Using SIESTA 5.4.2 with PBEsol, we looked for the share of N replaced by P at which AlBN2 (Pmc2_1) attains a density of 2.803 g/cm³, accepting results within 0.040 g/cm³. Runs are available at 0, 25, 50, 75 and 100 % and at no other settings.

The first run, at 0 %, gives 3.376 g/cm³. Because the first run was already at a limit of the range and came out too high, the remaining choices all fall on one side. 25 % was next in line and produced 3.192 g/cm³.

The linear estimate based on the last two runs is about 78 %. Running at 75 %, the nearest setting on offer, gives 2.776 g/cm³. This meets the target of 2.803 g/cm³ within the tolerance, which concludes the search.